**Tuning the mean nearest-neighbour distance of AlIr (CsCl type) by pressure**

For AlIr (CsCl type), I need the pressure that brings the mean nearest-neighbour distance to 2.587 Å, within 0.001 Å. The runs use revTPSS in VASP. The available settings are 0, 2, 4 and 8 GPa, and nothing in between.

I begin with 0 GPa and get 2.589 Å. So far the result is too high. I know that pressure usually brings the atoms closer together. That points to 2 GPa, and there I got 2.583 Å. No setting meets the tolerance. The target lies between the results of 0 GPa and 2 GPa, but neither is close enough. The closer one is 0 GPa, with 2.589 Å. A straight line between the two results reaches 2.587 Å at about 0.7 GPa.